Which of 12 crystals of space group Fmm2 has a density of states near the Fermi level of 1.17 states/eV per atom, within 0.03 states/eV per atom? To answer this, the density of states near the Fermi level was calculated for one candidate at a time with LAK in VASP. The geometries used here come from an earlier relaxation with PBEsol.

Already available for all candidates is the mean atomic mass, as listed here.

| candidate | mean atomic mass (u) |
|---|---|
| Co7Pt | 75.95 |
| PtIr7 | 192.58 |
| Al3Cu2Ir | 66.71 |
| PtRu7 | 112.82 |
| Al3NiCu2 | 44.46 |
| Al3InAu2 | 98.28 |
| PtRh7 | 114.43 |
| Ag2AuSb3 | 129.66 |
| Si3C | 24.07 |
| TiAlW | 86.23 |
| Al3InCu2 | 53.81 |
| Al3CoCu2 | 44.50 |

In earlier results for crystals of space group Fmm2, a higher mean atomic mass usually came with a higher density of states near the Fermi level. Candidates were selected with this in mind. For Al3NiCu2, the first candidate, the result is 0.41 states/eV per atom. Below target. Next is Ag2AuSb3, chosen for its higher mean atomic mass (129.66 u), with the result 0.38 states/eV per atom. Against the expectation from the mean atomic mass, Ag2AuSb3 moves the result away from the target, showing that other factors matter as well. Since the value is below the target, the next choice is PtIr7, whose mean atomic mass is higher at 192.58 u. The result is 1.19 states/eV per atom. The search thus ends with this crystal, which meets the target within the tolerance.